## A target band gap among crystals that contain germanium

We search 8 crystals that contain germanium for a band gap of 4.73 eV, within 0.10 eV. Candidates are calculated one by one with r2SCAN in GPAW. Each candidate's formation energy, taken from earlier calculations:

```
candidate  structure  formation energy (eV/atom)
NiPdSiGe      Pmc2_1                       -0.39
CsGeF3           R3c                       -2.62
Cu2GeTeS2       Imm2                       -0.32
SiGeSn            Cm                        0.09
GeSn2Pb3          Cm                        0.13
Rb8SiGeO8         P1                       -1.94
Cu2GeTe3        Imm2                       -0.13
PdRuGe2       Pmn2_1                       -0.39
```

For crystals that contain germanium, earlier results show that a higher formation energy mostly goes with a smaller band gap. This guides the choice.

We start with SiGeSn, which gives 0.34 eV. That is too low. So we take a crystal with a lower formation energy: CsGeF3, at -2.62 eV/atom. It gives 4.73 eV. So this crystal is the one. The search took two runs.